Goal: a volume per atom of 8.758 Å³, with a tolerance of 0.600 Å³. Candidates: 12 crystals of three elements. Method: rev-vdW-DF2 in VASP 6.6.1, one crystal per run. Already at hand is the mean atomic mass of every candidate:

| candidate | mean atomic mass (u) |
|---|---|
| ZnHgSe2 (R3m) | 105.98 |
| MnSiF6 (P4/mmm) | 24.63 |
| Ge2SeS (R-3m) | 64.07 |
| GePBr (Ima2) | 61.17 |
| CuGeO2 (Cmc2_1) | 42.04 |
| ReSeS (R3m) | 99.08 |
| ZrTaSe4 (P-3m1) | 98.01 |
| Ge2Sn3C9 (R3m) | 43.53 |
| MoH3F3 (R3m) | 22.28 |
| PtSnSe4 (P2/c) | 104.95 |
| Sb4Te5Se (C2/m) | 120.40 |
| MgIn2H8 (P-3m1) | 23.82 |

For crystals of three elements, a higher mean atomic mass has mostly come with a larger volume per atom in earlier results, and the choice uses this. To begin, MnSiF6 was calculated. It gives 14.597 Å³. The last result is above the target, so the search moves to a lower mean atomic mass. MoH3F3, with 22.28 u, gives 8.362 Å³. Done in two runs: this crystal is the one that was looked for.